At which biaxial strain in the (010) plane does the density of Ta2Co5Ir (Amm2) reach 15.010 g/cm³, within 0.030 g/cm³? PBEsol calculations in VASP 6.6.1 are used to find out. Calculations are available only at -3.6, -2.4, -1.2 and 0 %.

Starting from 0 % gives 14.489 g/cm³. The current value is too low. It is known that stretching a crystal usually lowers its density. Accordingly, -2.4 % comes next and yields 14.882 g/cm³. By a linear estimate, the target lies at about -3.2 %. The next run uses -3.6 %, the nearest available, and gives 15.020 g/cm³. With the result this close to 15.010 g/cm³, within the tolerance, no further runs are needed. The search took three runs.